## Volume per atom of LaAlO3 (cubic perovskite) as a function of pressure

At which pressure does the volume per atom of LaAlO3 (cubic perovskite) equal 10.392 Å³, within 0.020 Å³? The question is answered by LDA calculations in GPAW 26.7.0. The admissible settings for a run are limited to 0, 3, 6, 9 and 12 GPa.

Starting at 0 GPa, the calculation gives 10.521 Å³. At this stage the result was too high. It is known that pressure lowers the volume per atom. Accordingly, the search moved to 6 GPa, where the calculated value was 10.258 Å³.

The straight line through the two most recent points crosses the target at about 2.9 GPa. A run at 3 GPa, the nearest available setting, gives 10.385 Å³. As this is within the tolerance of the target value, no further runs were made. The search required three runs.